Screening of crystals of space group Pmn2_1 for density of states near the Fermi level

The search seeks, among 8 crystals of space group Pmn2_1, one with a density of states near the Fermi level of 0.202 states/eV per atom to within 0.006 states/eV per atom, calculating each candidate in turn with HSE06 in the unnamed plane-wave code. The crystal structures were relaxed beforehand with r2SCAN.

The mean atomic mass of each candidate is already known:

```
candidate  mean atomic mass (u)
NiPdSi2                    55.3
TiNiSi2                    40.7
CuSnSb                    101.3
PtSnSb                    145.2
AuSnSb                    145.8
CoNiSi2                    43.4
NiSnSb                     99.7
NiPtSi2                    77.5
```

Earlier results for crystals of space group Pmn2_1 show that those with a higher mean atomic mass mostly have a higher density of states near the Fermi level, which guides the choice of candidates. Calculation begins with CoNiSi2, whose density of states near the Fermi level is 0.160 states/eV per atom. Since the value is too low, NiPdSi2 follows, with its higher mean atomic mass of 55.3 u. The result is 0.203 states/eV per atom. NiPdSi2 meets the target of 0.202 states/eV per atom with 0.203 states/eV per atom, after two runs.